### Screening crystals of space group R3m for a chosen density

The question is which of 9 crystals of space group R3m has a density of 8.1 g/cm³ within 0.2 g/cm³. To answer it, we calculate the density with PBEsol+U in SIESTA, taking the candidates one by one.

As a guide, the following table gives the known mean atomic mass of each candidate.

| candidate | mean atomic mass (u) |
|---|---|
| HfTiPb2O6 | 73.7 |
| Si3SnO8 | 27.6 |
| CaTiO3 | 27.2 |
| PbTiO3 | 60.6 |
| HfSi3O8 | 32.6 |
| MgTiO3 | 24.0 |
| TiSnPb2O6 | 67.7 |
| TiSi3O8 | 21.7 |
| ZrTiPb2O6 | 64.9 |

Within crystals of space group R3m, earlier results show that a higher density is mostly found together with a higher mean atomic mass, and we let this guide the choice.

Our first choice is TiSnPb2O6, for which we obtain 8.5 g/cm³. This is too high, so a crystal with a lower mean atomic mass is chosen next: ZrTiPb2O6, with a mean atomic mass of 64.9 u. It gives 8.1 g/cm³. With this result inside the tolerance, we have found the crystal we were looking for.